## Target in-plane stress of MgSiAs2 (I-42d): determination of the biaxial strain in the (001) plane

Calculations with PBEsol in the unnamed code determine the biaxial strain in the (001) plane at which the in-plane stress of MgSiAs2 (I-42d) comes to 0.99 GPa, within 0.20 GPa. Settings other than -3, -1.5, +1.5 and +3 % are not available.

The first run, at -1.5 %, gives -1.00 GPa. The current value is too low. It is known that more stretching needs more tensile stress, so the search moves to +1.5 % and obtains 0.87 GPa. This meets the target within the tolerance, and no further runs are needed.